The aim here is to find at which shear strain between [110] and [001] the minimum direct gap of BP (zinc blende) comes to 2.786 eV, within 0.030 eV. I answer this with PBEsol calculations in FLEUR. I took the crystal structures from earlier relaxations performed with HSE06. Calculations can be carried out only at the following settings: 0, +1.5, +3 and +4.5 %.

My first run used +3 % and gave a value of 2.983 eV.

The result is too high, but one point cannot show the direction of change, so I added a run at +1.5 %. This gave 3.185 eV.

A straight line through the last two runs reaches the target at about +4.5 %. The nearest available setting is +4.5 %, which gave 2.775 eV.

This is close enough to 2.786 eV to fall within the tolerance, so no further runs were needed.